# Tuning the mean nearest-neighbour distance of Hf2FeNiO6 (R3) by biaxial strain in the (0001) plane

This search looks for the biaxial strain in the (0001) plane giving Hf2FeNiO6 (R3) a mean nearest-neighbour distance of 2.0816 Å, with a tolerance of 0.0030 Å. Each run is a SevenNet-0 calculation in SevenNet. Only 0, +1.5, +3 and +4.5 % are on offer as run settings.

The first run, at 0 %, gives 2.0513 Å.

+3 % was chosen next because stretching a crystal usually moves its atoms apart and the last value was too low. It comes out at 2.0827 Å. That is near enough to 2.0816 Å. Search finished after two runs.